The task is to find which of 10 crystals of three elements comes to a maximum atomic spin moment of 2.33 μB, allowing 0.10 μB. The candidates are calculated with PBE+U in VASP, one at a time.

The table below lists the volume per atom of each candidate, taken from earlier calculations.

```
candidate   structure  volume per atom (Å³)
Ca4Fe2O7         Cmce                 12.98
Gd3MgCo8          R3m                 15.23
Fe3SeO6           P-1                 11.22
Mg4V6O13           C2                 10.83
Li2Eu2Fe15       R-3m                 13.95
V2Mn3O8          Cmce                 12.50
Li3Gd2Os     P6_3/mmc                 19.90
K3Mn2F7        I4/mmm                 16.50
EuIn2Co9       P4/mbm                 14.08
Mn3AsO7           R3m                 12.85
```

Previous results for crystals of three elements indicate that the maximum atomic spin moment is mostly larger where the volume per atom is larger. This relation guided the search.

Starting with V2Mn3O8, the maximum atomic spin moment comes out as 4.58 μB. Since the result is above the target, a crystal with a smaller volume per atom is chosen next. This is Mg4V6O13, whose volume per atom is 10.83 Å³, and it gives 2.29 μB. Since this lies within the tolerance, this crystal is the one being searched for.